Selecting a crystal with a set effective hole mass from crystals of space group I-4m2

Goal: an effective hole mass of 0.65 mₑ, within 0.04 mₑ, among 9 crystals of space group I-4m2. One candidate per run, calculated with AM05 in SIESTA 5.4.2.

The following minimum direct gaps come from earlier calculations on the candidates.

| candidate | minimum direct gap (eV) |
|---|---|
| NaLiLu2O4 | 3.99 |
| NaLu2AgO4 | 2.29 |
| Al3Sb2As | 0.97 |
| ScTaO4 | 2.94 |
| Mg4PNCl2 | 1.66 |
| Al2In3As5 | 0.40 |
| Al2In3P5 | 1.30 |
| Al2In3N5 | 0.59 |
| Mg4SbNCl2 | 0.63 |

Earlier results for crystals of space group I-4m2 indicate that those with a larger minimum direct gap mostly have a larger effective hole mass, and the search uses this.

Run 1: Al2In3N5, giving 0.24 mₑ.

To raise the result, Al2In3P5 is tried, with a larger minimum direct gap of 1.30 eV. It gives 0.24 mₑ.

Since the value is too low, the next candidate is NaLu2AgO4, whose minimum direct gap is larger (2.29 eV). Result: 1.24 mₑ.

From a straight line through the last two runs, the target lies near a minimum direct gap of 1.71 eV. Mg4PNCl2 (1.66 eV) is nearest among the rest and gives 0.91 mₑ.

The search ended without a match. Based on the results so far and the search rule, the wanted crystal should have a minimum direct gap between 1.30 eV and 1.66 eV, but no untried candidate falls in that range. The closest result was that of Mg4PNCl2, at 0.91 mₑ.